The task is to find the strain along [100] under uniaxial stress at which Ta5NbV2C8 (P2/m) has a density of 11.587 g/cm³, within 0.004 g/cm³, using PET-MAD-S 1.6 in UPET 0.3.1. The choice is limited to 0, +0.5, +1 and +1.5 %, since runs are possible only there.

Starting at 0 %, the value is 11.667 g/cm³. So far the result is too high, and stretching a crystal usually lowers its density. The search therefore continues with +0.5 %, giving 11.640 g/cm³. A straight line through the last two runs reaches the target at about +1.48 %. The nearest available setting, +1.5 %, gives 11.586 g/cm³. The result is within the tolerance, and no further run is needed.